### Setting biaxial strain in the (001) plane so that GaInAs2 (P-4m2) has the wanted maximum zone-centre phonon frequency without LO shift

The aim is to find the biaxial strain in the (001) plane at which GaInAs2 (P-4m2) has a maximum zone-centre phonon frequency without LO shift of 239 cm⁻¹, to within 1 cm⁻¹. The runs use LDA in CP2K 2026.2. The settings available for the runs are -0.8, 0, +0.8 and +1.6 %, and no others.

First setting: 0 %. Result: 245 cm⁻¹.
That is too high. One run does not show which way to go, so a second run follows at +1.6 %. It gives 239 cm⁻¹.
This is within the tolerance, so the search ends here.